## Finding the shear strain between [1-100] and [11-20] at which ZnHgS2 (P3m1) reaches a target minimum direct gap

Goal: find the shear strain between [1-100] and [11-20] that gives ZnHgS2 (P3m1) a minimum direct gap of 0.27 eV, to within 0.01 eV. Method: PBE+D4 in CP2K. These calculations start from structures relaxed with PBEsol. Only 0, +2.25, +4.5 and +6.75 % can be used as settings.

The search begins at 0 %, where the value is 0.30 eV.

The first run used the setting at one end of the range, and its value came out too high. Only settings on one side remain, so +4.5 % is next. It gives 0.24 eV.

The last two runs define a straight line. It meets the target at roughly +2.2 %. At +2.25 %, the nearest setting, we get 0.27 eV.

That is close enough to 0.27 eV. We stop here.